We want to find the strain along [001] under uniaxial stress at which ZrHf3S8 (C2/m) has a mean nearest-neighbour distance of 2.5317 Å, to within 0.0004 Å, using PBE+D3(BJ) calculations in VASP 6.6.1. Calculations are available only at the following settings: -0.8, 0, +0.8 and +1.6 %.

We begin at 0 % and obtain 2.5366 Å.

The value so far is too high. Since stretching a crystal usually moves its atoms apart, the next setting to try is -0.8 %, which gives 2.5315 Å. With that, the target is met within the tolerance, and the search ends.